PBE calculations in GPAW 26.7.0 are used to identify, among 10 crystals that contain scandium, a crystal whose formation energy equals -0.7046 eV/atom within 0.0400 eV/atom. One candidate is calculated at a time. Known values of the mean atomic mass are given for all candidates in the following table.

\begin{tabular}{lrr}
\hline
candidate & structure & mean atomic mass (u) \\
\hline
ScAlAs2 & R-3m & 55 \\
Y3Sc2InN6 & P3m1 & 46 \\
Sc2ZnPb & P4/mmm & 91 \\
Sc2PBr2Cl & Pmmm & 53 \\
Sc2AlIn2N5 & Imm2 & 42 \\
Y2Sc3N5 & C2/m & 38 \\
ScAuHg2 & Heusler & 161 \\
Sc2AlIn3N6 & P1 & 45 \\
Sc2Zr2GaIn & P-6m2 & 76 \\
ScGa2Au & Heusler & 95 \\
\hline
\end{tabular}

Earlier results for crystals that contain scandium show that a higher mean atomic mass mostly goes with a higher formation energy, and this trend is used to guide the choice of candidates.

A value of -1.4204 eV/atom is obtained for Sc2PBr2Cl, the first candidate. The value falls short of the target, so a candidate with a higher mean atomic mass is chosen. For ScGa2Au (95 u), -0.4110 eV/atom is obtained. A straight line through the last two results places the target at a mean atomic mass of about 83 u. Of the remaining candidates, Sc2Zr2GaIn (76 u) lies closest and gives -0.2903 eV/atom. The result for Sc2Zr2GaIn moves away from the target, contrary to the rule of thumb, indicating that mean atomic mass alone does not determine the outcome. The search is continued. As the result is too high, ScAlAs2 is calculated next, its mean atomic mass of 55 u being lower. It yields -0.7103 eV/atom. This crystal is therefore the one sought, and the search was ended after four runs.